The target for H4NF (P6_3mc) is a strain normal to the plane of 0.7 %, within 0.1 %. The setting to find is the biaxial strain in the (0001) plane, and r2SCAN calculations in the unnamed plane-wave code are used for it. Calculations can be done at -1, -0.5, +0.5 and +1 % and at no other setting.

A first run at +1 % comes out at -1.4 %. The value so far is too low. Since a crystal that is stretched in a plane usually gets thinner across it, the next setting to try is +0.5 %. It gives -0.7 %.

Drawing a straight line through the last two results gives roughly -0.50 %. The nearest setting we can use is -0.5 %, and it gives 0.7 %. Close enough to the target of 0.7 %. The search ends after three runs.